**Locating a crystal with a set maximum atomic spin moment among crystals that contain chromium**

Among 12 crystals that contain chromium, a maximum atomic spin moment of 3.54 μB, within 0.06 μB, is sought. Each candidate is calculated in turn with PBEsol in VASP. The volume per atom of each candidate, known from earlier calculations, is listed below.

```
candidate          volume per atom (Å³)
Sc2CrN2O2 (P-6m2)                10.895
La2CrO4 (I4/mmm)                 12.921
CrFeGe (P6_3/mmc)                12.378
Cr3RuAs4 (P2/m)                  15.520
CrGe2Se3 (Immm)                  20.240
HfCr2N3 (I4/mmm)                  9.751
ZrNb4CrN6 (P3m1)                 10.343
ZnCrFeHg (P4mm)                  14.664
CrSbO4 (Cmcm)                    12.018
CrGaF5 (Immm)                    12.827
Ti4CrAlN2 (P-6m2)                12.505
CrCuSO (Pm)                      12.560
```

The choice is guided by earlier results for crystals that contain chromium: a larger volume per atom usually comes with a larger maximum atomic spin moment.

The first candidate is ZnCrFeHg, with a maximum atomic spin moment of 3.04 μB.

The value lies below the target, so Cr3RuAs4 is chosen for its larger volume per atom, 15.520 Å³. It yields 2.60 μB.

The result for Cr3RuAs4 moved away from the target, against the rule of thumb, so volume per atom is not all that counts. Since the result was below the target, we moved to a larger volume per atom and took CrGe2Se3 (20.240 Å³), which gave 3.57 μB.

That is close enough to the target, and this crystal is the one looked for.